The pressure needed for a target minimum direct gap in ZnAg2SnS4 (I-42m)

This search looks for the pressure at which the minimum direct gap of ZnAg2SnS4 (I-42m) hits 0.774 eV to within 0.007 eV, using r2SCAN as implemented in VASP 6.6.1. The setup allows runs at 0, 1.5, 3, 4.5 and 6 GPa and at nothing in between.

We start at 0 GPa and get 0.670 eV.

Because the first run already used an extreme setting and its value was too low, the search can only move in one direction. We tried 1.5 GPa next, which gives 0.705 eV.

A straight line through the last two runs reaches the target at about 4.5 GPa. The nearest setting we can use is 4.5 GPa, and it gives 0.771 eV.

That is within the tolerance, so the search ends here.

For reference, here are all the runs from this entry, in the order they were done.

<table>
<tr><th>pressure (GPa)</th><th>minimum direct gap (eV)</th></tr>
<tr><td>0</td><td>0.670</td></tr>
<tr><td>1.5</td><td>0.705</td></tr>
<tr><td>4.5</td><td>0.771</td></tr>
</table>